Exercise: which of 10 films with (010) faces has a net spin moment per atom of 0.308 μB, within 0.040 μB? The net spin moment per atom is calculated with PBEsol in Quantum ESPRESSO 7.5, one candidate at a time.

Start from density of states near the Fermi level, known for each candidate from earlier calculations.

| candidate | crystal structure | film | DOS within 0.2 eV of the Fermi level (states/eV per atom) |
|---|---|---|---|
| Co4SiGe(010) | P2_1/m | 7.4 Å | 1.05 |
| Fe2NiCu3(010) | – | 11 Å, Fe at the surface | 0.81 |
| AlFeCo2(010) | – | 8 Å, Al at the surface | 0.93 |
| CrFeAs2(010) | Pmc2_1 | 6.0 Å | 0.83 |
| NbMn(010) | – | 11 Å, Mn at the surface | 1.07 |
| VMo2Si5Ge(010) | Cm | 6.8 Å | 0.73 |
| MnMo(010) | Cmmm | 8.5 Å | 1.12 |
| TiRuO4(010) | Cmmm | 6.6 Å | 0.68 |
| CrCo2Pd3O6(010) | C2/m | 8.5 Å | 0.64 |
| FeNiPd(010) | Imm2 | 3.5 Å | 1.31 |

For films with (010) faces, earlier results show that those with a higher density of states near the Fermi level mostly have a larger net spin moment per atom, so the choice follows density of states near the Fermi level.

The search begins with FeNiPd(010), giving 1.433 μB. This is too high, so a crystal with a lower density of states near the Fermi level comes next: VMo2Si5Ge(010), with a density of states near the Fermi level of 0.73 states/eV per atom. It gives 0.127 μB. A straight line through the last two results puts the target at a density of states near the Fermi level of about 0.81 states/eV per atom. Of the crystals left, Fe2NiCu3(010) comes nearest (0.81 states/eV per atom), and it gives 1.032 μB. Solution. To reach 0.308 μB, the wanted crystal would need a density of states near the Fermi level between 0.73 states/eV per atom and 0.81 states/eV per atom, as follows from the results and the search rule. No untried candidate falls in this interval, and the search closes here. The closest value obtained was 0.127 μB, for VMo2Si5Ge(010).